This search varies the biaxial strain in its plane for ZrPI (single layer). The target is a mean nearest-neighbour distance of 2.7098 Å, give or take 0.0010 Å. The calculations use PBEsol in VASP. The runs are limited to 0, +1, +2 and +3 %.

At +2 %, the first run yields 2.7015 Å.
The value so far is too low. We know that stretching a crystal usually moves its atoms apart. This points to +3 % as the next setting. It gives 2.7092 Å.
The tolerance is met, so the search ends. It took two runs in total.